For SnPbO2 (Cmc2_1), the question is which pressure brings the density to 9.13 g/cm³ within 0.04 g/cm³. Calculations with r2SCAN+rVV10 in the unnamed code were used to find out. Because the available runs cover just 0, 1.5, 3 and 4.5 GPa, the question can only be answered to the resolution of these settings.

A first run was made at 0 GPa, and the result is 8.32 g/cm³.

It is known that pressure raises the density. As the result up to this point was too low, this pointed towards 3 GPa, which gave 8.90 g/cm³.

A linear estimate based on the last two runs gives about 4.2 GPa. The nearest available setting is 4.5 GPa, and there the result is 9.13 g/cm³.

This is close enough to 9.13 g/cm³ to meet the tolerance, and so the search ended.

For reference, every run is summarised in the following table in the order it was performed.

| pressure (GPa) | density (g/cm³) |
|---|---|
| 0 | 8.32 |
| 3 | 8.90 |
| 4.5 | 9.13 |